**Finding the pressure that gives GaAs (zinc blende) the wanted density**

The goal is to find the pressure at which the density for GaAs (zinc blende) comes to 5.40 g/cm³, within 0.02 g/cm³. I ran PBEsol calculations in VASP at several settings. For reference, the setup only allows runs at 0, 1.5, 3 and 6 GPa.

I started at 0 GPa and got 5.30 g/cm³. The current value is too low, and pressure raises the density. That makes 1.5 GPa the sensible next step. It gave 5.41 g/cm³. That sits within the tolerance of the target, so no further runs are needed. Total: two runs.